Calculations with r2SCAN in VASP are used to search 15 crystals of space group C2 for one with a formation energy of −1.6247 eV/atom, within 0.0800 eV/atom. Only one candidate is calculated at a time. Earlier calculations provide the mean nearest-neighbour distance for every candidate, as given in the following table.

\begin{tabular}{lr}
\hline
candidate & mean nearest-neighbour distance (Å) \\
\hline
GeSnO4 & 1.7864 \\
Hf3Si3As8 & 2.4482 \\
ZnSiSbAs & 2.4602 \\
Ti2Si3Ge & 2.5528 \\
MgGe3O7 & 1.7783 \\
SiSe2 & 2.2864 \\
Ba3CaPd2O6 & 2.2090 \\
Mg2Ge2SbAs3 & 2.5069 \\
ZrTi5C2N2 & 2.1122 \\
AgAuPb3 & 2.9304 \\
Hf5TiMo2N4 & 2.1091 \\
Ga2In3P5 & 2.4217 \\
Cd2Ge2AsP3 & 2.4049 \\
Ti2TaAl2W3 & 2.5690 \\
Cd2Sn2BiSb3 & 2.8346 \\
\hline
\end{tabular}

For crystals of space group C2, earlier results indicate that the formation energy is mostly higher where the mean nearest-neighbour distance is larger. This trend is used in choosing the next candidate.

A first calculation is made for Hf5TiMo2N4, giving −1.1395 eV/atom. The value lies above the target. A candidate with a smaller mean nearest-neighbour distance is therefore needed, and GeSnO4, with 1.7864 Å, is calculated, giving −1.5872 eV/atom. The crystal sought has thus been found, after two runs.